Which of 10 crystals of space group P4/nmm that contain oxygen has a mean nearest-neighbour distance of 2.44 Å, within 0.02 Å? The mean nearest-neighbour distance is calculated for one candidate at a time with r2SCAN in VASP 6.6.1.

The candidates and their known mean atomic mass are as follows:

| candidate | mean atomic mass (u) |
|---|---|
| LaClO | 63.5 |
| HfWO4 | 71.1 |
| Li2TiSiO5 | 18.9 |
| ZrSeO | 62.1 |
| LaCuSeO | 74.4 |
| BaSrZrTiO6 | 46.0 |
| ZrSO | 46.4 |
| MgSnO2 | 43.8 |
| ZrTeO | 78.3 |
| BaNaHfBiO6 | 64.4 |

For crystals of space group P4/nmm that contain oxygen, earlier results suggest that the mean nearest-neighbour distance is mostly larger where the mean atomic mass is higher. The choice of candidates follows this trend. First, MgSnO2 is calculated. Its mean nearest-neighbour distance is 2.05 Å. Too low, so HfWO4 is tried next, with a higher mean atomic mass of 71.1 u. Its result is 2.15 Å. That is too low, so a crystal with a higher mean atomic mass comes next: ZrTeO, whose mean atomic mass is 78.3 u. It gives 2.48 Å. A linear estimate places the target at a mean atomic mass of about 77.4 u. The nearest candidate still available is LaCuSeO, with 74.4 u, and its result is 2.44 Å. With this result the target is met, and the search among the crystals is complete.